Here the minimum direct gap of BPO4 (I-4) should come out at 7.307 eV, within 0.009 eV. The unknown is the biaxial strain in the (001) plane. We search for it with PBEsol runs in VASP. We can only run the calculations at 0, +0.75, +1.5 and +2.25 %.

A first calculation at 0 % gives 7.489 eV. Starting at an extreme setting gave a value that was too high. Only one direction is now open. The next run uses +1.5 % and returns 7.369 eV. Fit a straight line to the last two points. It meets the target at about +2.27 %. So the next run is at +2.25 %, the nearest setting, and gives 7.307 eV. The result falls within the tolerance. No further runs are needed.